Which of the crystals of space group P2_1/m has the wanted minimum direct gap

Question: which of 9 crystals of space group P2_1/m has a minimum direct gap of 0.52 eV, within 0.10 eV? The minimum direct gap is calculated with r2SCAN in VASP 6.6.1, one candidate at a time. The structures were relaxed beforehand with rev-vdW-DF2, a different method. Below, the mean atomic mass of each candidate, known in advance.

```
candidate	mean atomic mass (u)
PtSnSe4	105
SnPbO2	89
CdSnO2	66
Pb3SO6	75
ZrPtSe4	100
PbSeO3	67
SrSnO2	60
MoO3	36
GeSnSeS	76
```

Earlier results for crystals of space group P2_1/m show that a higher mean atomic mass mostly goes with a smaller minimum direct gap, which guides the choice.

1. The search starts with SrSnO2, which gives 2.07 eV.
2. To come down, the next choice is SnPbO2, whose mean atomic mass of 89 u is higher. It gives 2.35 eV.
3. Against the rule of thumb, SnPbO2 lands further from the target. The mean atomic mass alone does not decide the result, and the search continues. To come down, the next choice is PtSnSe4, whose mean atomic mass of 105 u is higher. It gives 0.45 eV.

This crystal fits the target, so the search stops here.